Searching over the pressure for a wanted width of the top valence band of Be2C (Fm-3m)

For Be2C (Fm-3m), we want to find the pressure at which the width of the top valence band comes to 5.96 eV, within 0.01 eV. We answer this with calculations using PBEsol in the unnamed code. Before we look for an answer, keep in mind that calculations can only be run at a fixed set of settings, namely -2, 0, 0.9, 2.1, 4.5, 9, 15, 22.5 and 30 GPa.

The search starts at 22.5 GPa, where the result is 6.32 eV.
So far the value is too high. To learn which way to move, we need a second point, and we take it at 9 GPa. The result is 6.12 eV.
A linear estimate from the last two runs puts the target at about -1.80 GPa. The nearest setting we can use is -2 GPa, which gives 5.93 eV.
The last two runs define a straight line, and that line reaches the target near -0.26 GPa. The closest setting on offer is 0 GPa. It gives 5.96 eV.
This is close enough to the target of 5.96 eV, so the search ends after four runs.